We determine, with PBEsol in VASP 6.6.1, the biaxial strain in the (100) plane at which WO3 (P2_1/c) attains a band gap of 1.160 eV to within 0.020 eV. The accessible settings are restricted to -3, 0, +1.5 and +3 %.

We begin at 0 % and obtain 1.480 eV. A second point is needed, as the value is too high and its trend unknown. At +3 %, it is 1.174 eV. This is within tolerance, and the search ends.